### Search over pressure for a wanted volume per atom of H2C6S2I2O (P-1)

Calculations with HSE06+D3(BJ) in the unnamed plane-wave code determine the pressure that brings the volume per atom of H2C6S2I2O (P-1) to 14.35 Å³ within 0.10 Å³. Of all settings, only 0, 1.5, 3 and 4.5 GPa can be used for runs.

At 4.5 GPa: 13.80 Å³.
The value so far is too low. Since pressure lowers the volume per atom, the next setting is 3 GPa, which gives 14.37 Å³.
The search is complete after two runs, as this result lies within tolerance.